To find which of 10 films that contain zinc reaches a work function of 3.5 eV (within 0.1 eV), I calculated candidates one after the other using PBE in GPAW 26.7.0. The table below collects the mean nearest-neighbour distance of the candidates from earlier calculations.

```
candidate        crystal structure                    film  mean nearest-neighbour distance (Å)
SrZnPdSi2(100)               I-4m2                   8.5 Å                                2.600
ZnAl4Pd(100)                  I422                  12.4 Å                                2.568
MgZn2CdO4(010)                Amm2                   8.0 Å                                1.858
ZnCuS2(010)                 Pmc2_1                  19.5 Å                                2.283
MgZn3Cd2(11-20)                  –  9 Å, Mg at the surface                                2.718
TiZn2Cu(110)                     –  8 Å, Ti at the surface                                2.659
BaZn2(001)                    Imma                   8.2 Å                                2.821
Ca2ZnPt(010)                  Amm2                   8.5 Å                                2.735
ZnAl2Ni(100)                P2_1/m                   6.2 Å                                2.512
KZn2Ga2(100)                P4/nmm                   6.7 Å                                2.750
```

To choose, I relied on what earlier results show for films that contain zinc: where the mean nearest-neighbour distance is larger, the work function is mostly smaller.

I started with Ca2ZnPt(010), which gave 3.0 eV.

That is too low, so the next candidate needed a smaller mean nearest-neighbour distance: ZnAl4Pd(100), with 2.568 Å. It gave 4.3 eV.

Going by a straight line through the last two results, a mean nearest-neighbour distance of about 2.671 Å should hit the target. That made TiZn2Cu(110), with 2.659 Å, the next choice, and it gave 4.5 eV.

Contrary to the rule of thumb, TiZn2Cu(110) ended up further from the target, so other things besides the mean nearest-neighbour distance matter too. With the result too high, MgZn3Cd2(11-20) came next because of its larger mean nearest-neighbour distance (2.718 Å). It gave 3.5 eV.

That matches the target of 3.5 eV, so the search among the crystals ended here after four runs.